### Which of the crystals of space group Pmn2_1 has the minimum direct gap I was after

I wanted to find, among 8 crystals of space group Pmn2_1, one with a minimum direct gap of 5.573 eV give or take 0.200 eV. Each candidate was calculated in turn with B3LYP in VASP. All geometries had been relaxed with PBEsol before I ran these calculations. These are the candidates and their mean atomic mass, which I already had.

```json
[
  {"candidate": "FeTeSe", "mean atomic mass (u)": 87},
  {"candidate": "AlInAsP", "mean atomic mass (u)": 62},
  {"candidate": "GaCd2AgS4", "mean atomic mass (u)": 66},
  {"candidate": "AlHO2", "mean atomic mass (u)": 15},
  {"candidate": "InHO2", "mean atomic mass (u)": 37},
  {"candidate": "ScHO2", "mean atomic mass (u)": 19},
  {"candidate": "GaHO2", "mean atomic mass (u)": 26},
  {"candidate": "GaAgHg2S4", "mean atomic mass (u)": 88}
]
```

Earlier results for crystals of space group Pmn2_1 suggest that the minimum direct gap is mostly smaller when the mean atomic mass is higher. That guided my choice.

1. First I calculated GaAgHg2S4 and got 1.578 eV.
2. To bring the value up, InHO2 is chosen for its lower mean atomic mass (37 u). Result: 3.991 eV.
3. The value is too low, so ScHO2 is tried next for its lower mean atomic mass of 19 u. It gives 6.597 eV.
4. The straight line through the last two points hits the target around a mean atomic mass of 26 u. GaHO2 is closest among the rest, with 26 u, and gives 5.567 eV.

So this is the crystal I was looking for.